Using PBEsol in CP2K 2026.2, we calculate the ionisation energy of 13 films with (100) faces one at a time until one comes to 3.67 eV, within 0.10 eV. The crystal structures had been relaxed with PBE before these calculations. Earlier calculations provide the band gap of every candidate. We collect them in the following table.

```
candidate        crystal structure    film  band gap (eV)
TiBrCl(100)                 P4/nmm   4.6 Å            0.2
ZrHfO4(100)                   P2_1  15.3 Å            3.5
AlGa4As5(100)                  I-4   9.1 Å            0.9
ZrO2(100)                 P4_2/nmc   7.2 Å            3.6
NaTaO3(100)                   Cmcm  10.8 Å            3.5
HfTiO4(100)                   C2/m  10.3 Å            2.3
AlGa2Sb2As(100)               Imm2   4.3 Å            0.8
ScAlO3(100)                   C2/m  10.6 Å            2.8
Na2PdAs2(100)                 Cmcm   6.0 Å            0.2
LaCuSeO(100)                P4/nmm   8.1 Å            1.4
Cs2Se3(100)                 Cmc2_1  16.2 Å            0.8
MgNiF4(100)                   Cmmm  13.2 Å            0.6
NaBiSeS(100)                Pmn2_1   8.4 Å            0.6
```

Among films with (100) faces, a larger band gap has mostly gone together with a higher ionisation energy in earlier results. This helps us decide which candidate to try.

AlGa2Sb2As(100) goes first, with an ionisation energy of 4.94 eV.

That is too high, so next comes a crystal with a smaller band gap: TiBrCl(100), whose band gap is 0.2 eV. It gives 3.63 eV.

The value agrees with the target within the tolerance, and the search is complete after two runs.